Finding the strain along [1-100] under uniaxial stress that gives CdZnS2 (P3m1) a chosen minimum direct gap

PBEsol calculations in VASP are used to find the strain along [1-100] under uniaxial stress at which the minimum direct gap of CdZnS2 (P3m1) equals 1.28 eV to within 0.01 eV. Runs are available at -3.6, -2.4, -1.2 and 0 % and at no other settings.

The search opens with a run at 0 %, which gives 1.32 eV. With the first run at a limit of the range and its value too high, the remaining choices all lie on one side. The run at -1.2 % yields 1.28 eV. This is within the tolerance, so the search is complete.